Which of 8 crystals of space group I-42m has a refractive index of 1.7, within 0.1? The refractive index is calculated with r2SCAN in the unnamed plane-wave code, one candidate at a time.

Minimum direct gap for each candidate, from earlier calculations:

| candidate | minimum direct gap (eV) |
|---|---|
| HfZnCu2S4 | 1.47 |
| Mg2AlAgTe4 | 2.31 |
| Mg2InAgS4 | 2.22 |
| Mg2GaAgS4 | 2.72 |
| Cs3NbO8 | 3.54 |
| HfZnGa2N4 | 3.06 |
| Mg2AlAgS4 | 3.17 |
| MgCd3S4 | 2.12 |

The choice is guided by earlier results for crystals of space group I-42m: a larger minimum direct gap mostly means a lower refractive index.

For Mg2AlAgS4, tried first, the refractive index comes out at 2.1.

The result is too high. Cs3NbO8, with the larger minimum direct gap of 3.54 eV, follows and gives 1.7.

The result meets 1.7 within the tolerance, and this crystal is the one looked for.